**Adjustment of the volume per atom of Cu (fcc) by variation of the share of Cu replaced by Pt**

This page records a search for the share of Cu replaced by Pt that gives Cu (fcc) a volume per atom of 12.89 Å³, within 0.20 Å³. All runs were made with MACE-MPA-0 in MACE. Runs can be performed at the following settings only: 0, 25, 50, 75 and 100 %.

At 100 %, a value of 15.72 Å³ is found in the first run.

Too high a value was returned by the first run, made at an extreme setting. This left settings on a single side, of which 50 % was taken next. It gave 13.85 Å³.

The last two runs are joined by a straight line, which meets the target at about 24 %. The nearest setting, 25 %, gives 12.98 Å³.

This result is accepted, as it falls within the tolerance of the target. The search required three runs.